Finding the biaxial strain in the (10-10) plane that gives WB2 (P6_3/mmc) the wanted mean nearest-neighbour distance

For WB2 (P6_3/mmc), we look for the biaxial strain in the (10-10) plane at which the mean nearest-neighbour distance comes to 1.9208 Å, allowing 0.0010 Å either way. We use r2SCAN in VASP for each calculation. The available settings are -2.4, -1.6, -0.8 and 0 %, and runs can only be done at these values.

The first run, at 0 %, gives 1.9373 Å. Our result is too high, so we need to move the setting. We know that stretching a crystal usually moves its atoms apart. That points us to -1.6 %, which gives 1.9210 Å. That meets the target: at -1.6 %, the value is 1.9210 Å. We needed two runs to get here.